Which of these 16 crystals of space group P-62m has a bulk modulus of 65.06 GPa, to within 10.00 GPa? We work through them one at a time with MACE-MPA-0 in MACE 0.3.16.

From earlier calculations we already know the volume per atom of every candidate. Here they are:

```
candidate,volume per atom (Å³)
Zr6ZnSb2,21.761
MnCoP,11.210
Li6PtPb2,18.728
Sc6VTe2,22.452
Sc6TiTe2,23.338
Ta5NbN6,11.167
TiPdSi,14.852
CoMoSi,12.374
Ti3Co3Si2Sn,14.195
TiVGe,15.229
HfRhSi,15.895
TiTaGe,16.104
Ta2VN3,10.748
Pd6Si2Ge,14.832
TiNbGe,16.261
Cu2Si,12.329
```

For crystals of space group P-62m, earlier results show a bulk modulus that is mostly lower where the volume per atom is larger. We let this guide which candidate to try.

Our first calculation is for Zr6ZnSb2: 100.95 GPa. The result is above the target. We move to a larger volume per atom and pick Sc6TiTe2 (23.338 Å³), which gives 53.43 GPa. A linear estimate from the last two results points to a volume per atom of about 22.952 Å³. The closest remaining candidate is Sc6VTe2, at 22.452 Å³. It gives 61.16 GPa. This is within the tolerance, so the search ends with this crystal after three runs.